We're searching for the share of Cl replaced by Br that gives TiCl4 (C2/c) a lattice parameter b of 7.5303 Å, plus or minus 0.0100 Å, by running PBE+D3(BJ) in VASP at several settings. Runs exist for 0, 25, 50, 75 and 100 %. Those are the only settings we can pick from.

We start at 75 % and get 7.4938 Å. The result is too low. To find out which direction helps, we make a second run at 50 %, which comes out at 7.3924 Å. We moved away from the target, so the next run is on the other side, at 100 %, giving 7.5267 Å. That meets the target of 7.5303 Å within the tolerance. The search took three runs in total.

The runs from the steps above are collected in the table below, in order.

```
share replaced (%),b (Å)
75,7.4938
50,7.3924
100,7.5267
```